The search looked for an ionisation energy of 3.92 eV, within 0.10 eV, among 14 films that contain calcium. Each candidate was calculated in turn in VASP at the PBEsol level.

The following table lists the band gap of every candidate, as obtained in earlier calculations.

| candidate | crystal structure | film | band gap (eV) |
|---|---|---|---|
| CaLi2SiO4(100) | I-42m | 7.6 Å | 3.7 |
| CaZn2SbAs(11-20) | P3m1 | 4.3 Å | 1.5 |
| BaCa2As2(100) | Cmc2_1 | 6.9 Å | 0.3 |
| CaLi2GeO4(100) | I-42m | 5.1 Å | 3.5 |
| SrCa3O4(11-20) | R-3m | 8.6 Å | 2.0 |
| CaPbTeS(11-20) | – | 9 Å, S at the surface | 1.5 |
| CaBrCl(110) | P2/m | 14.2 Å | 4.5 |
| CaMgSi(010) | – | 9 Å, Mg at the surface | 0.3 |
| Ca4Sb2Se(11-20) | P-6m2 | 12.4 Å | 0.9 |
| CaAl2O4(010) | P2_1/m | 5.7 Å | 3.8 |
| SrCaH4(010) | Pmc2_1 | 13.9 Å | 2.8 |
| SrCaF4(11-20) | R-3m | 5.9 Å | 5.4 |
| CaCuP(11-20) | P6_3/mmc | 4.0 Å | 0.9 |
| CaTiO3(001) | Pnma | 8.0 Å | 2.2 |

The choice of candidates followed earlier results for films that contain calcium, in which a larger band gap mostly came with a higher ionisation energy.

First, SrCaF4(11-20) was taken, giving an ionisation energy of 6.35 eV. Since the value exceeded the target, the next candidate was SrCaH4(010), with a smaller band gap of 2.8 eV. Its result was 3.87 eV. This crystal matched the target of 3.92 eV, and the search was ended after two runs.